Screening crystals that contain tin by band gap

We calculate the band gap of 11 crystals that contain tin one after the other with G0W0@PBE in VASP, until a value lies within 0.050 eV of 0.957 eV. Crystal structures were taken from earlier rev-vdW-DF2 relaxations. Known values of mean atomic mass for all candidates:

```
candidate,mean atomic mass (u)
Sn4Sb3AsTe8S2 (Cm),111.1
GeSnTeSe (Pmc2_1),99.5
SnS (Cmce),75.4
HgSnS2 (R3m),95.9
Ge2Sn2Te3Se (Pm),105.6
ZnSnO2 (Cmc2_1),54.0
PtSn2Se2S4 (P-3m1),79.9
HfSn2SeS5 (P3m1),72.8
Sn4SbAs3Te8S2 (Cm),105.9
MgSn3O4 (Cm),55.6
SiSnC2 (P-6m2),42.7
```

The search draws on a trend seen earlier for crystals that contain tin: a higher mean atomic mass mostly comes with a smaller band gap.

1. Candidate 1, PtSn2Se2S4, yields 0.770 eV.
2. To bring the value up, SnS is chosen for its lower mean atomic mass of 75.4 u. It yields 0.932 eV.

The search therefore ends: this is the crystal sought.